## Searching crystals of space group C2/c that contain oxygen for the desired transverse speed of sound

This section follows a search through 8 crystals of space group C2/c that contain oxygen for a transverse speed of sound of 1.736 km/s, with a tolerance of 0.050 km/s, where each candidate was calculated in turn with PBE in the unnamed code. Earlier calculations give the volume per atom of every candidate, and these values are collected in the following table.

| candidate | volume per atom (Å³) |
|---|---|
| ScTaO4 | 11.311 |
| BaNaCuO2 | 18.098 |
| Ba2MnO3 | 18.181 |
| BaCuAgO2 | 18.095 |
| LaTaO4 | 14.100 |
| ScNbO4 | 11.263 |
| YTaO4 | 12.542 |
| NaLiAg2O2 | 14.786 |

The choice of candidates was guided by a trend seen earlier for crystals of space group C2/c that contain oxygen: where the volume per atom is larger, the transverse speed of sound is mostly lower.

Starting with ScNbO4, the calculation yields 3.112 km/s.

The value is too high, which points to a crystal with a larger volume per atom, and BaNaCuO2, whose volume per atom is 18.098 Å³, yields 1.609 km/s.

The two most recent results, joined by a straight line, point to a volume per atom near 17.520 Å³, and BaCuAgO2, with 18.095 Å³ the closest of those left, gives 1.731 km/s.

This is the crystal the search was looking for, so no further candidates were examined.